### Setting the mean nearest-neighbour distance of La2Ti2O7 (Fd-3m) by means of share of Ti replaced by Hf

This section looks for the share of Ti replaced by Hf that gives La2Ti2O7 (Fd-3m) a mean nearest-neighbour distance of 2.1028 Å, within 0.0040 Å. All runs use MACE-MPA-0 in MACE. Calculations are available only at 0, 25, 50, 75 and 100 %.

Run 1 is at 75 % and gives 2.1291 Å. This value is too high. One run does not show which way to go. A second run is therefore made at 50 %. It gives 2.1035 Å. The result matches the target of 2.1028 Å within the tolerance. No further run is needed.